Searching crystals that contain titanium for a crystal of given density

Out of 12 crystals that contain titanium, which has a density of 5.67 g/cm³, within 0.10 g/cm³? I computed candidates one after another with MACE-MPA-0 in MACE.

The table gives the mean atomic mass, known beforehand for all candidates.

<table>
<tr><th>candidate</th><th>structure</th><th>mean atomic mass (u)</th></tr>
<tr><td>TiTaPb2O6</td><td>P4/mmm</td><td>74</td></tr>
<tr><td>La2MgTiO6</td><td>P4/mmm</td><td>45</td></tr>
<tr><td>TiRuGe</td><td>P4/nmm</td><td>74</td></tr>
<tr><td>TiNb2Co7Mo3</td><td>R3m</td><td>72</td></tr>
<tr><td>SrTi2PbO6</td><td>Cmcm</td><td>49</td></tr>
<tr><td>Zr2TiSnO8</td><td>Pmma</td><td>40</td></tr>
<tr><td>Hf2Ti2CN</td><td>Pm</td><td>80</td></tr>
<tr><td>Sr2TiSnO6</td><td>C2/m</td><td>44</td></tr>
<tr><td>TiAl3Ru4</td><td>Im-3m</td><td>67</td></tr>
<tr><td>BaTiIr6Si4</td><td>P6/mmm</td><td>121</td></tr>
<tr><td>TiCoSi</td><td>Pnma</td><td>45</td></tr>
<tr><td>ZrHfTi2N4</td><td>I-4m2</td><td>53</td></tr>
</table>

For crystals that contain titanium, previous calculations show mean atomic mass and density mostly rising together: a higher mean atomic mass, a higher density. The choice follows from that.

1. First up: BaTiIr6Si4, giving 12.15 g/cm³.
2. Above the target. A lower mean atomic mass is tried with SrTi2PbO6 (49 u), which gives 6.51 g/cm³.
3. Since the value is too high, the next candidate is Zr2TiSnO8, whose mean atomic mass is lower (40 u). Result: 5.27 g/cm³.
4. By a linear estimate the target needs a mean atomic mass of about 43 u. I ran Sr2TiSnO6 (44 u), the nearest remaining, and got 5.63 g/cm³.

It matches 5.67 g/cm³, which ends the search after four runs.